This entry records a search among 8 crystals of space group Pm-3m for one with a longitudinal speed of sound of 4.20 km/s, within 0.10 km/s. Candidates are calculated one after another with LDA, using GPAW. The table below gives the known mean atomic mass of every candidate.

```
candidate  mean atomic mass (u)
Sc4Sb3As                     78
Ca3PN                        33
Ca3PCl3                      37
Ca3SbN                       51
Ca3BiN                       69
Ta3InC                      134
CaB6                         15
Ca3AsN                       42
```

The choice is guided by earlier results for crystals of space group Pm-3m: in these, the longitudinal speed of sound is mostly lower where the mean atomic mass is higher.

The first candidate is Ca3BiN, with a longitudinal speed of sound of 5.16 km/s. The result exceeds the target, so a crystal with a higher mean atomic mass is needed. Sc4Sb3As, with 78 u, gives 4.94 km/s. This is too high, so a crystal with a higher mean atomic mass is tried next: Ta3InC, whose mean atomic mass is 134 u. It gives 4.20 km/s. That matches the target of 4.20 km/s, and the search stops after three runs.